Here's the question. At what biaxial strain in the (001) plane does the density of MnCl2 (R-3m) reach 3.21 g/cm³, within 0.01 g/cm³? We answer it with rev-vdW-DF2 calculations in VASP. Runs are possible at -3, -2, -1 and 0 %. That's the full list.

At 0 %, the result is 3.13 g/cm³. That's our starting point. Right now we are too low. Here is the physics: stretching a crystal usually lowers its density. That points to -2 %. The result is 3.21 g/cm³. That does it. The value at -2 % is 3.21 g/cm³, within range of 3.21 g/cm³.